## Setting the strain normal to the plane of FeNi (P4/mmm) by variation of biaxial strain in the (001) plane

The question addressed was at what biaxial strain in the (001) plane the strain normal to the plane of FeNi (P4/mmm) would be 1.0 %, with a tolerance of 0.1 %. It was answered by a series of PBEsol calculations in VASP 6.6.1. Runs were possible only at the following settings: -1, -0.5, +0.5 and +1 %.

At +1 %, the initial calculation yielded -1.0 %. The current value was too low, and because a crystal that is stretched in a plane usually gets thinner across it, the search turned to the side this implied. At -0.5 % the result was 0.5 %. A linear estimate from the last two runs placed the target near -1.00 %. The run was made at the closest available setting, -1 %, and gave 1.0 %. The value was within the tolerance, so the search concluded after three runs.